Ge2N2O (Imm2): finding the biaxial strain in the (100) plane that gives the wanted minimum direct gap

For Ge2N2O (Imm2), which biaxial strain in the (100) plane gives a minimum direct gap of 3.757 eV? A result within 0.030 eV counts. We find out with LDA in CP2K 2026.2. Pick from -1, 0, +1 and +2 %. Those are the only settings we can run.

At 0 %, the first run gives 3.621 eV. Too low. We do not yet know which way the setting should move. A second run at +2 % gives 3.217 eV. A straight line through the last two runs reaches the target at about −0.7 %. The nearest available setting is −1 %. It gives 3.760 eV. This is close enough to the target of 3.757 eV, and we stop after three runs.